Among 11 crystals of three elements, one is sought whose band gap is 1.9 eV within 0.2 eV. Calculations with rSCAN in VASP are run on one candidate after another. The crystal structures were relaxed beforehand with r2SCAN. Already known for all candidates is the mean atomic mass, listed below.

```
candidate,structure,mean atomic mass (u)
Si3Ge2Sn5,R3m,82.31
In3Sb2As,I-4m2,110.48
LaScO3,C2/m,46.37
VMoGe4,Cmme,72.90
NaScF4,P-6,23.99
GeSb2S4,I-4m2,63.48
NaBiS2,R-3m,74.02
ScTaO4,C2/m,48.32
Pb4Te3S,C2/m,155.46
Li4HN,I4_1/a,7.13
Ga2AsN,P3m1,57.09
```

The choice is guided by earlier results for crystals of three elements. There, crystals with a higher mean atomic mass mostly had a smaller band gap.

For LaScO3, the first candidate, the calculation gives 3.4 eV.

That is above the target. A crystal with a higher mean atomic mass should help, so NaBiS2 (74.02 u) is next, giving 1.8 eV.

Found it after two runs. The search ends.